The task is to find, among 9 crystals with the half-Heusler structure, one with a volume per atom of 24.874 Å³ ± 0.500 Å³. The candidates are calculated one after another with CHGNet 0.3.0 in the chgnet package. Known mean atomic masses of the candidates:

\begin{tabular}{lr}
\hline
candidate & mean atomic mass (u) \\
\hline
MnPtSb & 123.93 \\
LiZnP & 34.43 \\
GdPtSb & 158.03 \\
CeSO & 62.73 \\
LaPtBi & 180.99 \\
TiSO & 31.98 \\
ErAuSn & 160.98 \\
LiZnN & 28.78 \\
LiZnAs & 49.08 \\
\hline
\end{tabular}

For crystals with the half-Heusler structure, earlier results indicate that a higher mean atomic mass mostly goes with a larger volume per atom. The search uses this relation. For CeSO, chosen first, the result is 19.021 Å³. This is too low, so a crystal with a higher mean atomic mass is taken next: GdPtSb, with 158.03 u. It gives 24.637 Å³. Since this value is within the tolerance of the target, the crystal is the one sought, found after two runs.